## Finding the pressure that brings Sc2AlGaO6 (P-6m2) to a chosen lattice parameter c

At which pressure does the lattice parameter c of Sc2AlGaO6 (P-6m2) reach 11.24 Å, within 0.01 Å? Calculations with LDA in Quantum ESPRESSO 7.5 answer this. Only the settings 0, 4, 8, 12 and 16 GPa are available for calculation.

Starting at 0 GPa, we get 11.50 Å. So far the result is too high, and physics points the way: pressure usually shortens the lattice parameters. The search therefore tries 4 GPa and obtains 11.42 Å. A straight line through the last two runs reaches the target at about 13.0 GPa. The nearest available setting is 12 GPa, and it gives 11.28 Å. A linear estimate from the last two results points to about 14.3 GPa. We run the closest setting, 16 GPa, and get 11.22 Å. Neither 12 GPa nor 16 GPa hits the target within the tolerance, although these neighbouring settings bracket 11.24 Å. The closest result belongs to 16 GPa, at 11.22 Å. Drawing a straight line between the two gives an estimate of about 14.7 GPa for where the target lies.

The following table collects each calculation from the text, in the sequence in which it ran.

| pressure (GPa) | c (Å) |
|---|---|
| 0 | 11.50 |
| 4 | 11.42 |
| 12 | 11.28 |
| 16 | 11.22 |